### Substitution energy across cadmium-doped crystals: searching for a target value

Out of 11 cadmium-doped crystals, the goal is one with a substitution energy of 2.21 eV, within 0.07 eV. Candidates are calculated one after another with r2SCAN in GPAW 26.7.0. For each candidate, the distance to the site's neighbours is known from earlier work. The table lists them.

```
candidate    crystal structure                             defect  mean distance to neighbours (Å)
Al3As2P                   Imm2         Cd-doped, cell of 30 atoms                            2.580
AlGa2As3                P6_3mc         Cd-doped, cell of 36 atoms                            2.598
NaBiF4                    R-3m         Cd-doped, cell of 24 atoms                            2.377
Al10WMo                   P312         Cd-doped, cell of 36 atoms                            2.831
Al5As4P                    R3m         Cd-doped, cell of 30 atoms                            2.601
LiGaTe2                  I-42d         Cd-doped, cell of 40 atoms                            2.806
TiAlCu2                Heusler         Cd-doped, cell of 32 atoms                            2.670
SnBiSbSe4                    –  Cd-doped, sheet, cell of 28 atoms                            2.914
Li8AlGa3Rh4              P-43m         Cd-doped, cell of 32 atoms                            2.692
Hg3Te2S                   P3m1         Cd-doped, cell of 24 atoms                            2.801
GaAlAs2                  P-4m2         Cd-doped, cell of 32 atoms                            2.589
```

Looking at earlier results for cadmium-doped crystals, the ones with a larger distance to the site's neighbours mostly show a lower substitution energy, so the distance to the site's neighbours serves as a guide in the choice. The calculation for Cd-doped LiGaTe2, the first candidate, gives 0.99 eV. Too low. A smaller distance to the site's neighbours should help, so Cd-doped GaAlAs2 is next, with a distance to the site's neighbours of 2.589 Å, and it gives 1.66 eV. Fitting a straight line to the last two results gives a distance to the site's neighbours of about 2.411 Å. The remaining candidate closest to that is Cd-doped NaBiF4 (2.377 Å), and it comes out at 2.24 eV. So this crystal is the one, found after three runs.